For Ti3Al2Co2 (C2/m), which biaxial strain in the (001) plane brings the volume per atom to 14.10 Å³, give or take 0.02 Å³? We find out by running MACE-MPA-0 in MACE. In this set of calculations, runs are possible at -1.5, -0.75, 0, +0.75 and +1.5 % and nowhere in between.

A first run at 0 % comes out at 14.28 Å³. The current value is too high. From physics, stretching a crystal usually gives it more volume, so the search moves on to -1.5 %. The result is 14.10 Å³. This lands close enough to 14.10 Å³, and we stop.